Target volume per atom for Li2MnN2 (P-3m1): search over strain along [1-100] under uniaxial stress

Calculations with PET-OMat-S in UPET are used to determine the strain along [1-100] under uniaxial stress at which the volume per atom of Li2MnN2 (P-3m1) equals 8.52 Å³, within 0.01 Å³. Runs can be performed at -1.5, -0.75, 0, +0.75 and +1.5 %, and at no other setting.

A first calculation at 0 % gives 8.46 Å³. It is known that stretching a crystal usually gives it more volume. As the value was too low, the search moved to +1.5 %, and the result was 8.52 Å³. This is within the tolerance, and the search was stopped after two runs.